Adjusting share of Se replaced by S to reach a chosen lattice parameter a in In2TeSe (single layer)

Question: at which share of Se replaced by S does the lattice parameter a of In2TeSe (single layer) reach 4.076 Å, within 0.005 Å? Calculations with PBEsol in GPAW are used to find out. The available settings are 0, 33.3, 66.7 and 100 %, and no others can be run.

The first setting tried is 0 %, which gives 4.134 Å. First run used the outermost setting, and the value was too high. That leaves settings on one side only. Next: 33.3 %, which gives 4.110 Å.

A straight line through the last two runs reaches the target at about 80 %. The nearest available setting is 66.7 %, which gives 4.085 Å. The step helped but fell short. Next is 100 %, with 4.060 Å. Between 66.7 % and 100 % the result passes 4.076 Å, yet both miss the tolerance. There is no setting in between. Best available: 66.7 %, giving 4.085 Å. By a straight line between the two, the target would be reached at roughly 79 %.